## Adjustment of the mean nearest-neighbour distance of Sn (I4_1/amd) by variation of the pressure

For Sn (I4_1/amd), the pressure is to be found at which the mean nearest-neighbour distance comes to 2.981 Å, with a tolerance of 0.002 Å. The runs are done with LDA+SOC in VASP. Only the settings 0, 1, 2 and 3 GPa can be used for the runs.

The search is started at 0 GPa, where 2.996 Å results.

It is known that pressure usually brings the atoms closer together. With the current value too high, the search was therefore moved to 2 GPa, which gave 2.967 Å.

A straight line through the last two runs reaches the target at about 1.0 GPa. The nearest available setting, 1 GPa, gives 2.981 Å.

The target of 2.981 Å is reached within the tolerance. No further settings were tried.